Among 10 crystals of space group I4mm, we look for one with a density of 6.174 g/cm³, within 0.100 g/cm³. The density is calculated with PBEsol in the unnamed code for one candidate after another.

Each candidate's mean atomic mass is already available. The table below collects these values.

```
candidate       mean atomic mass (u)
CeGaNi2As                      80.43
Ba3SrZr2Nb2O12                 52.99
Na2InAgO2                      50.11
BaAuSi2Ge                      92.62
SrGa3Pt                        98.37
Al4Bi3Sb                      107.08
Sc2Hf2Cu3Ag                    93.18
BaSr3Nb2Al2O12                 41.60
SrMn2BiO6                      50.25
LaRhSi3                        65.22
```

For crystals of space group I4mm, earlier results suggest that mean atomic mass and density mostly rise together. A candidate with a higher mean atomic mass is therefore likely to have a higher density, and we choose accordingly. The first candidate is BaAuSi2Ge, and its density comes out as 7.402 g/cm³. The value lies above the target. Moving to a lower mean atomic mass, we calculate LaRhSi3, whose mean atomic mass is 65.22 u, and get 6.152 g/cm³. This crystal meets the requirement, which completes the search.